**Crystals that contain phosphorus: finding a crystal by its formation energy**

Here the target is a formation energy of −0.549 eV/atom, within 0.020 eV/atom. There are 8 crystals that contain phosphorus to choose from. We work through them one at a time with PBE in Quantum ESPRESSO.

For each candidate we already have the mean atomic mass:

| candidate | structure | mean atomic mass (u) |
|---|---|---|
| Al5As2P3 | R3m | 37.8 |
| MgSnP2 | R3m | 51.2 |
| In3Sb3As2P4 | Cm | 82.0 |
| Al3Ga3SbP5 | P3m1 | 47.2 |
| PdPBr | P2_12_12_1 | 72.4 |
| Al3Ga3Sb3As2P | P31m | 69.7 |
| In8P3N5 | P3m1 | 67.6 |
| Na2InAgP2 | P-4m2 | 55.1 |

Among crystals that contain phosphorus, a higher mean atomic mass mostly goes with a higher formation energy. We use this to choose the next candidate.

First up is Na2InAgP2, with a result of −0.249 eV/atom. Too high. The next candidate should have a lower mean atomic mass. We take Al5As2P3 (37.8 u), which gives −0.570 eV/atom. A higher mean atomic mass should bring the value up. So we try Al3Ga3SbP5, at 47.2 u. The result is −0.404 eV/atom. After three runs, the search stops without finding the crystal. The results and the guiding rule point to a mean atomic mass between 37.8 u and 47.2 u. No candidate left untried lies in that interval. The nearest was Al5As2P3, with −0.570 eV/atom.